### Searching crystals that contain nitrogen for a chosen minimum direct gap

This search goes through 8 crystals that contain nitrogen to find one with a minimum direct gap of 1.95 eV, within 0.06 eV. Candidates are calculated one by one with HSE06@PBE, using GPAW 26.7.0. Before these calculations, the structures had been relaxed with PBEsol, which is a different method. We already know the mean atomic mass of each candidate. These values are listed here.

| candidate | structure | mean atomic mass (u) |
|---|---|---|
| Cd2SiGeN4 | P2_1 | 47.7 |
| RbAlH8N4 | P4/n | 12.6 |
| Zr2HfSi2GeN8 | Cm | 43.0 |
| Al2In3BN6 | P31m | 41.1 |
| GaInBN3 | Cm | 39.6 |
| Si2Ge3SnN8 | Imm2 | 36.1 |
| LiMgN | P4_2/mmc | 15.1 |
| Y3AlIn4N8 | C222 | 54.1 |

To decide which candidate to try, we use what is known about crystals that contain nitrogen. Earlier results show that those with a higher mean atomic mass mostly have a smaller minimum direct gap.

The first calculation is for Y3AlIn4N8 and gives 1.78 eV.

This is too low, so the next candidate should have a lower mean atomic mass. We take Zr2HfSi2GeN8, whose mean atomic mass is 43.0 u. It gives 1.97 eV.

This matches the target of 1.95 eV within the tolerance, so this crystal is the one we are looking for.